For InP (zinc blende), we search for the share of P replaced by Sb that gives a lattice parameter a of 6.21 Å, within 0.03 Å. Each run uses PBEsol in VASP 6.6.1. The workflow accepts only 0, 25, 50, 75 and 100 % as settings, so the answer has to come from this list.

Starting at 75 %, we obtain 6.36 Å. Since the value is too high and one point gives no direction, we add a run at 25 %, which yields 6.04 Å. A straight line through the last two runs reaches the target at about 52 %. The nearest available setting is 50 %, which gives 6.20 Å. That is within the tolerance, so no further runs are needed.